# Tuning the mean nearest-neighbour distance of AlGaAsP (Pmm2) through the strain along [010] under uniaxial stress

We want the mean nearest-neighbour distance of AlGaAsP (Pmm2) to equal 2.386 Å, within 0.001 Å. The setting we vary is the strain along [010] under uniaxial stress. Each run is a PET-OMAD-S calculation in UPET. Keep in mind that only a few settings are available. They are -2.4, -1.6, -0.8 and 0 %.

Let us start with 0 %. The result is 2.394 Å. The current value is too high. Here the physics helps, since stretching a crystal usually moves its atoms apart. The next setting is therefore -0.8 %. It gives 2.390 Å. A straight line through the two latest points crosses the target at roughly -1.60 %. So we go to -1.6 %, the nearest setting. This gives 2.386 Å. We have hit the target within the tolerance. The search is over.